# Looking through single layers for the right effective electron mass

The question was which of 9 single layers had an effective electron mass of 0.110 mₑ, within 0.020 mₑ. We calculated the effective electron mass one candidate at a time, with HSE06 in VASP.

Here is the band gap for each candidate, as known from earlier calculations.

| candidate | band gap (eV) |
|---|---|
| InSiS3 | 2.907 |
| InSiTeS2 | 2.313 |
| InCl3 | 5.403 |
| In2Si2Te5S | 1.447 |
| InBr3 | 4.225 |
| InI3 | 2.863 |
| Ge2Bi2S5 | 1.171 |
| MgCl2 | 7.487 |
| Ge2Bi2Te5 | 1.259 |

Among single layers, earlier results showed a larger band gap mostly going with a larger effective electron mass, and that guided which candidate we picked.

The search began with InBr3, at 0.610 mₑ. The value was too high. Next came Ge2Bi2Te5, a crystal with a smaller band gap (1.259 eV), and it gave 0.099 mₑ. This was the crystal we wanted, so we stopped there.